**Selecting from crystals of space group C2 on the basis of band gap**

One at a time, 15 crystals of space group C2 are calculated with PBEsol in GPAW until one shows a band gap of 4.765 eV, within 0.200 eV.

Earlier calculations provide the mean nearest-neighbour distance for every candidate, as collected in the following table.

```
candidate     mean nearest-neighbour distance (Å)
Mg2Ge2SbAs2P                                 2.45
SiGe2S6                                      2.19
TaInAs                                       2.66
W2Mo4Si3                                     2.41
Ga2Cu2Te3S                                   2.40
LuYSi2O7                                     1.75
Ti2GaSeS2                                    2.47
LuScSi2O7                                    1.73
La2TaNbO8                                    1.98
Zr2Si3Ge                                     2.66
Si2GeSn3N8                                   1.82
KCrAs2O7                                     1.82
Ge4SnPb                                      2.61
Si3GeC2                                      1.99
Pd5Pt3Mo4                                    2.71
```

For crystals of space group C2, earlier results indicate that the band gap is mostly smaller where the mean nearest-neighbour distance is larger. The search uses this as a guide. Calculated first, SiGe2S6 gives 1.510 eV. That is too low, so a crystal with a smaller mean nearest-neighbour distance comes next: LuScSi2O7, whose mean nearest-neighbour distance is 1.73 Å. It gives 4.734 eV. The crystal thus meets the target within the tolerance, and the search ended.